# A crystal with the wanted formation energy among crystals that contain nitrogen

I search 14 crystals that contain nitrogen for a formation energy of -1.84 eV/atom, within 0.07 eV/atom. Each candidate gets its own LDA calculation in CP2K.

From earlier calculations, the candidates have the following values of volume per atom.

\begin{tabular}{lrr}
\hline
candidate & structure & volume per atom (Å³) \\
\hline
ScIn2N3 & P3m1 & 14.8 \\
YScAl2N4 & R-3m & 10.2 \\
ZrMoN2 & P-3m1 & 10.7 \\
Sc2Al2GaN5 & R3m & 11.8 \\
Ga2PN & R-3m & 12.7 \\
AlIn2Sb2N & I-4m2 & 24.8 \\
YSc2In2N5 & R3m & 12.1 \\
YScIn2N4 & P2/m & 12.4 \\
AlIn2B3N6 & P3m1 & 10.6 \\
In2SbN & R3m & 23.1 \\
Ga2PN & P-4m2 & 15.1 \\
Y2ScInN4 & Cm & 12.8 \\
GaBAsN & P3m1 & 13.7 \\
Sc2AlInN4 & R-3m & 10.6 \\
\hline
\end{tabular}

I let earlier results for crystals that contain nitrogen guide the choice. In those, the formation energy is mostly higher where the volume per atom is larger.

ScIn2N3 goes first, at -0.80 eV/atom.

Since the result lies above the target, I pick AlIn2B3N6, whose volume per atom is smaller at 10.6 Å³. It gives -0.21 eV/atom.

The value for AlIn2B3N6 moves away from the target, which shows that the volume per atom is not the whole story. Since the result lies above the target, I pick YScAl2N4, whose volume per atom is smaller at 10.2 Å³. It gives -1.80 eV/atom.

This lies within the tolerance, so the search ends with this crystal after three runs.